At which share of P replaced by As does Cd2SiGeP4 (I-4) attain a mean nearest-neighbour distance of 2.3776 Å, to within 0.0040 Å? This was determined from r2SCAN calculations performed with the unnamed plane-wave code. Calculations are available only at the following settings: 0, 25, 50, 75 and 100 %.

The search started at 0 % with a result of 2.3435 Å. A value below the target at the limiting setting restricted the search to the settings on the opposite side. Accordingly, 50 % was chosen for the second run, and it gave 2.3781 Å. With the target of 2.3776 Å reproduced within the tolerance, the search is complete. Interpolated between the runs, exactly 2.3776 Å would be attained at roughly 49.3 %.